A survey of crystals of two elements for a target elastic constant C11

There are 9 crystals of two elements to choose from, and the aim is an elastic constant C11 of 200.7 GPa, within 6.0 GPa. Each candidate's elastic constant C11 is computed separately at the SevenNet-0 level in SevenNet.

From earlier work, the volume per atom is available for each of the candidates, and is collected in the following table.

| candidate | volume per atom (Å³) |
|---|---|
| FeB2 (P6/mmm) | 7.184 |
| Al2Ru5 (R-3m) | 13.831 |
| MnZn (CsCl type) | 13.635 |
| Mg2Si (antifluorite) | 21.470 |
| Mg3Sb2 (P-3m1) | 26.679 |
| YbPd5 (P6/mmm) | 18.238 |
| LiMg (CsCl type) | 20.180 |
| ScCu (CsCl type) | 17.245 |
| CaCl2 (fluorite) | 25.667 |

Earlier results for crystals of two elements show that those with a larger volume per atom mostly have a lower elastic constant C11, and this guides the choice of candidate.

1. Starting with Mg2Si, one obtains an elastic constant C11 of 80.3 GPa.
2. This is too low, so a crystal with a smaller volume per atom is taken next: Al2Ru5, whose volume per atom is 13.831 Å³. It gives 204.6 GPa.

The target of 200.7 GPa is matched to within the tolerance, and the search among the crystals stops here.